This search looked for the pressure that brought the heat capacity at 300 K of Li2O (antifluorite) to 16.9 J/(K·mol of atoms), with a tolerance of 0.1 J/(K·mol of atoms), using PBEsol in VASP. The set of settings at which runs could be made was restricted to 0, 2.5, 5 and 10 GPa.

Starting at 0 GPa, the calculated value was 17.8 J/(K·mol of atoms). A value that was too high came from the first run, which had used the setting at the end of the range. The search therefore continued with 5 GPa on the only side left, and this run gave 16.9 J/(K·mol of atoms). The run at 5 GPa gave 16.9 J/(K·mol of atoms), which met the target of 16.9 J/(K·mol of atoms). The search took two runs.